## Finding the biaxial strain in the (001) plane that gives Si11Ge (P-4m2) its target volume per atom

We want the biaxial strain in the (001) plane at which the volume per atom of Si11Ge (P-4m2) comes to 20.949 Å³, give or take 0.040 Å³. Calculations with PET-OMat-S in UPET should tell us. The choice is restricted to the settings we can actually run, which are 0, +1.2, +2.4 and +3.6 %.

We start at +3.6 % and get 21.543 Å³.

So far the result is too high. We know that stretching a crystal usually gives it more volume, so that points to +1.2 % as the next setting. It gives 20.966 Å³. That is inside the tolerance, so the search stops here after two runs.